Which pressure gives TaCrS4 (P-6m2) a density of 5.678 g/cm³, within 0.020 g/cm³? This is determined with optB88-vdW in SIESTA. No settings other than 0, 0.5, 1 and 2 GPa are available for runs.

The first run, at 0 GPa, gives 5.497 g/cm³. The current value is too low. It is known that pressure raises the density. The next setting is therefore 1 GPa, giving 5.618 g/cm³. The last step went the right way but not far enough. At 2 GPa the result is 5.718 g/cm³. No available setting gives 5.678 g/cm³ within the tolerance. It falls between the results for 1 GPa and 2 GPa, and the closer of these is 2 GPa, with 5.718 g/cm³. Linear interpolation suggests about 1.60 GPa.